The aim was to identify the biaxial strain in the (001) plane at which MnCo3 (P4/mmm) has an in-plane stress of -2.04 GPa, within 0.40 GPa. To this end, PBE calculations were carried out with VASP 6.6.1. Only the settings -2, -1, +1 and +2 % could be sampled in the calculations.

A value of -3.60 GPa resulted from the initial run at -2 %. The value obtained so far was too low. Since more stretching needs more tensile stress, the search moved to +1 %, which gave 1.79 GPa. Linear estimation from the last two runs gives approximately -1.1 %. The calculation was therefore performed at -1 %, the nearest setting available, and gave -1.78 GPa. This is within the tolerance, and the search was therefore ended.

A complete list of the runs, given in the order of execution, is provided in the table below.

| strain (%) | in-plane stress (GPa) |
|---|---|
| -2 | -3.60 |
| 1 | 1.79 |
| -1 | -1.78 |